Finding the pressure that gives WMoN2 (P-3m1) a target lattice parameter c

Using VASP at the r2SCAN level, we search for the pressure that brings the lattice parameter c of WMoN2 (P-3m1) to 5.7287 Å within 0.0030 Å. The accessible settings are limited to 0, 4, 8 and 16 GPa.

A first calculation at 0 GPa returns 5.7428 Å. The value so far is too high. Since pressure usually shortens the lattice parameters, the next run uses 4 GPa and gives 5.7283 Å. This lies within the tolerance of the target, so the search ends after two runs.